**Mean nearest-neighbour distance of BaSn5 (P6/mmm) as a function of share of Sn replaced by Ga**

The aim here is to find the share of Sn replaced by Ga at which BaSn5 (P6/mmm) has a mean nearest-neighbour distance of 2.8493 Å, within 0.0100 Å. The mean nearest-neighbour distance was calculated with r2SCAN in GPAW 26.7.0. Only the settings 0, 20, 60, 80 and 100 % are accessible in these calculations.

The search begins at 20 %, with a result of 3.0658 Å. This is too high, and a single run does not show in which direction to move, so a second run was made at 60 %. It gives 2.9448 Å. A straight line through the last two runs reaches the target at about 92 %. The nearest available setting is 100 %, which gives 2.8463 Å. This is within the tolerance, so the search is complete.

The table below lists all runs described above, in the order in which they were carried out.

| share replaced (%) | mean nearest-neighbour distance (Å) |
|---|---|
| 20 | 3.0658 |
| 60 | 2.9448 |
| 100 | 2.8463 |